Finding the pressure at which CdO (rock salt) reaches a target longitudinal speed of sound

Calculations with PBEsol in VASP 6.6.1 are used to find the pressure at which the longitudinal speed of sound of CdO (rock salt) equals 5.301 km/s to within 0.020 km/s. Only the settings 0, 2, 4, 6 and 8 GPa were available for the runs.

A first run is made at 0 GPa and gives 5.090 km/s.

Because the opening run already used the outermost setting and came out too low, the search could move in one direction only. The next run used 4 GPa, with the result 5.302 km/s. Since this result is close enough to the target of 5.301 km/s, the search ends.